### Searching films with (001) faces for a target electron affinity

Goal: find which of 11 films with (001) faces comes to an electron affinity of 3.19 eV, within 0.09 eV. I ran RPBE in SIESTA 5.4.2, one candidate after another. Before these calculations, the structures had been relaxed with PBEsol. The band gap of each candidate is already known from earlier calculations, and I list it in the table below.

| candidate | crystal structure | film | band gap (eV) |
|---|---|---|---|
| Ta3N5(001) | Cmcm | 5.1 Å | 0.7 |
| ZrO2(001) | P2_1/c | 10.4 Å | 3.6 |
| GeSnO4(001) | P2_1/c | 9.8 Å | 0.9 |
| LiAlO2(001) | P4_12_12 | 4.7 Å | 3.6 |
| HfO2(001) | rutile | 6.4 Å | 4.4 |
| KBrO4(001) | I4_1/a | 13.0 Å | 3.2 |
| ZrHfO4(001) | P2/c | 5.3 Å | 3.8 |
| Mg4ZnO5(001) | Immm | 14.9 Å | 2.0 |
| Si3Ge2(001) | C2/m | 10.6 Å, H-capped | 1.3 |
| YNbO4(001) | P2/c | 7.9 Å | 3.5 |
| Al4SiO8(001) | C2/m | 7.4 Å | 2.5 |

Earlier results for films with (001) faces show that those with a larger band gap mostly have a smaller electron affinity. I used this to guide the choice.

First candidate: ZrO2(001), with 3.01 eV. To bring the value up I chose YNbO4(001), with a smaller band gap (3.5 eV). It gives 3.25 eV. That is close enough to 3.19 eV, so the search ends with this crystal.